This section searches 10 crystals of space group P1 for a formation energy of -0.373 eV/atom ± 0.060 eV/atom. Calculations use PBE in CP2K, one candidate at a time. Values of the volume per atom, known from earlier calculations, are:

| candidate | volume per atom (Å³) |
|---|---|
| ZrHf3SiCN2 | 14.31 |
| AlGa5Sb2As4 | 25.97 |
| AlGa2In3Sb6 | 33.40 |
| Si2As3PO14 | 10.76 |
| ZrHf2SnO8 | 11.99 |
| ZrTiSi2N4O2 | 14.72 |
| ZrHfNbNiSi4 | 15.84 |
| SnPbTeSe | 32.71 |
| Al2Ga4As3P3 | 22.39 |
| Ge2SnS5O | 24.36 |

The choice of the next candidate follows a trend seen in earlier results for crystals of space group P1: a larger volume per atom mostly comes with a higher formation energy. First calculated: Si2As3PO14, with a formation energy of -1.480 eV/atom. Below target. A candidate with a larger volume per atom is taken: Al2Ga4As3P3, volume per atom = 22.39 Å³, giving -0.453 eV/atom. Linear estimate from the last two results: volume per atom ≈ 23.30 Å³. Nearest remaining candidate: Ge2SnS5O (24.36 Å³), result -0.401 eV/atom. Search complete: this crystal meets -0.373 eV/atom.